### Worked exercise: searching crystals of four elements for a given formation energy

There are 10 candidates, all of them crystals of four elements. We want one with a formation energy of -1.51 eV/atom, accurate to 0.07 eV/atom. The calculations use r2SCAN, run in the unnamed plane-wave code. For each candidate, the mean nearest-neighbour distance is known from earlier work. We list them here.

```
candidate	structure	mean nearest-neighbour distance (Å)
TiSnPb2O6	Fm-3m	2.14
ZrMo3CN3	Amm2	2.13
Al5Ga3As4P4	Cm	2.37
TiSnPb2O6	Pmm2	2.05
ZrHfCN	P4/mmm	2.30
KSn2BiO6	Fm-3m	2.19
HfNbV2N4	P3m1	2.13
CuAg2PS4	I-4	2.22
ZrTi2VSi4	Pmmm	2.58
ZrZnCu2Se4	I-4	2.45
```

Earlier results give us a guide for crystals of four elements. The mean nearest-neighbour distance and the formation energy mostly rise together in them. So a larger mean nearest-neighbour distance points to a higher formation energy.

We start with TiSnPb2O6 (Fm-3m). The calculation gives -2.05 eV/atom. The last result lies below the target. We pick ZrHfCN, since its mean nearest-neighbour distance of 2.30 Å is larger. Its result is -1.56 eV/atom. The result agrees with the target -1.51 eV/atom within the tolerance. The search ends with this crystal after two runs.